At what strain along [010] under uniaxial stress does the density of Mo4TeSe4S3 (Cm) reach 6.67 g/cm³, within 0.01 g/cm³? Calculations with PBE+D3(BJ) in VASP 6.6.1 answer this. Calculations can be run at -1.6, -0.8, 0, +0.8 and +1.6 % and at no other settings.

First run: 6.60 g/cm³ at 0 %. So far the result is too low. Since stretching a crystal usually lowers its density, the search moves to -0.8 %. The value there is 6.64 g/cm³.

A straight line through the last two runs reaches the target at about -1.40 %. The nearest available setting is -1.6 %. It gives 6.67 g/cm³. That is within the allowed distance from 6.67 g/cm³. The search is complete.